### Target mean nearest-neighbour distance: a search over crystals that contain hafnium

Target: a mean nearest-neighbour distance of 1.935 Å, within 0.040 Å. Candidates: 10 crystals that contain hafnium. Each is calculated with PBEsol in VASP, one at a time. We already have the mean atomic mass for every candidate, as follows.

\begin{tabular}{lr}
\hline
candidate & mean atomic mass (u) \\
\hline
Hf2ZnPd (Heusler) & 132.19 \\
HfAg5Sn2 (Pmm2) & 119.41 \\
HfWO5 (Amm2) & 63.19 \\
HfNi5 (F-43m) & 78.66 \\
ZrHfO4 (P-42\_1m) & 55.62 \\
HfTiWMoSi4 (Pm) & 77.31 \\
HfSn3Se4S4 (R-3m) & 81.56 \\
Ba3HfTi2O9 (Amm2) & 55.35 \\
Hf3WO8 (P-4m2) & 70.61 \\
Hf3Ge3N8 (Pm) & 61.82 \\
\hline
\end{tabular}

Among crystals that contain hafnium, earlier results link a higher mean atomic mass to a larger mean nearest-neighbour distance in most cases. We use this to choose.

1. The first candidate is Hf3WO8. Its mean nearest-neighbour distance comes out at 2.074 Å.
2. This is too high. A crystal with a lower mean atomic mass is next: HfWO5, with 63.19 u. It gives 1.908 Å.

This meets the target of 1.935 Å. The search ends here.